The aim was a uniaxial stress of 1.8 GPa for ZrHfTi2O8 (Cmm2), with a tolerance of 0.4 GPa, reached by varying the strain along [100] under uniaxial stress. All runs were done in the unnamed plane-wave code at the PBEsol level. Runs were available for -1, -0.5, +0.5 and +1 %, and only for these.

Starting at +1 %, the calculation returned 3.7 GPa. +0.5 % was run next and gave 1.9 GPa. It lay on the side indicated by physics, since more stretching needs more tensile stress and the value so far had been too high. Since this met the target within the tolerance, the search was complete after two runs.